The search covers 17 crystals of space group Pm that contain phosphorus and stops at one whose density is 4.94 g/cm³, within 0.09 g/cm³. Calculations use MACE-MPA-0 in MACE, one candidate per run. For all candidates, the mean atomic mass is known beforehand:

```
candidate    mean atomic mass (u)
Al3Ga4InP8                   45.2
ZrHfCoP                      89.9
Al2In2BiP3                   73.2
Cs2AsPH4O8                   31.5
AlGa2BP4                     37.6
Ge3P2N2                      44.0
CsRbP2H4O8                   25.8
Al3InSb2P2                   62.7
Si3P2N2                      24.9
InBAsP                       57.9
Sn3P2N2                      63.7
Al5InP4N2                    33.5
AlIn3SbAs2P                  84.3
AlInAsP                      61.9
Li10PNCl4                    16.0
Al2GaInP3N                   43.2
GaInAsP                      72.6
```

In crystals of space group Pm that contain phosphorus, the density is mostly higher when the mean atomic mass is higher, as earlier results show. The search uses this trend to pick candidates.

Calculation of Li10PNCl4 comes first and gives 1.63 g/cm³. Too low. The next candidate, AlInAsP, has a higher mean atomic mass of 61.9 u and gives 4.14 g/cm³. The linear estimate from the last two results is a mean atomic mass of about 76.5 u. The closest remaining candidate is Al2In2BiP3, with 73.2 u. It gives 4.68 g/cm³. From the last two results, a linear estimate puts the target at about 78.6 u in mean atomic mass. Among those left, AlIn3SbAs2P is nearest at 84.3 u, and its result is 4.91 g/cm³. This crystal is the one that was looked for, and the search ends after four runs.